# Biaxial strain in the (0001) plane and the density of Hf2NbO6 (P-3m1)

For Hf2NbO6 (P-3m1), the question was at which biaxial strain in the (0001) plane its density would equal 9.796 g/cm³, within 0.020 g/cm³. It was answered with r2SCAN calculations run in VASP. Runs were possible only at -3, -1.5, 0, +1.5 and +3 %.

The first run, at 0 %, gave 9.574 g/cm³.

The last value was too low. The next setting, −3 %, was taken from the side indicated by the fact that stretching a crystal usually lowers its density, and the run gave 9.784 g/cm³.

Since this lay within the tolerance, the search was complete.